I want the biaxial strain in the (110) plane at which Fe2CoAu (P4/mmm) has a Fermi velocity of 2.871 ×10⁵ m/s, to within 0.008 ×10⁵ m/s. The runs are PBE calculations in FLEUR MaX-R8.1. I can only run the calculations at -4.5, -3, -1.5 and 0 %.

Starting point: -3 %, giving 2.932 ×10⁵ m/s.

Too high, and the direction is unknown after one run. Second run at -4.5 %: 2.996 ×10⁵ m/s.

Drawing a straight line through the last two results, I expect the target near -1.6 %. I run the closest setting, -1.5 %, and get 2.872 ×10⁵ m/s.

That is within the tolerance, so I stop here after three runs.